# Candidate search by mean nearest-neighbour distance across crystals that contain lithium

Question: which of 10 crystals that contain lithium has a mean nearest-neighbour distance of 1.948 Å, within 0.030 Å? The mean nearest-neighbour distance is calculated for one candidate at a time with PBE in VASP 6.6.1. For guidance, the table gives the already known mean atomic mass of every candidate.

```
candidate    structure  mean atomic mass (u)
Li5SbO5           C2/m                  21.5
Na2LiOs2O6         R-3                  48.1
LiLaBi2         P4/nmm                 141.0
Li5TaSe5          C2/m                  55.5
LiEuO2            R-3m                  47.7
LiAlSiGeO6          C2                  23.1
KLiH2O2             Pm                  13.3
LiFePO4           Fdd2                  22.5
LiCuO2            C2/m                  25.6
NaLiTaNbSe6         R3                  77.8
```

Guided by earlier results for crystals that contain lithium, where a higher mean atomic mass mostly came with a larger mean nearest-neighbour distance, the search picks candidates accordingly. First up is NaLiTaNbSe6, at 2.520 Å. That is too high, so a crystal with a lower mean atomic mass is next: LiCuO2, with a mean atomic mass of 25.6 u. It gives 1.927 Å. Target of 1.948 Å met. This crystal is the one the search was after.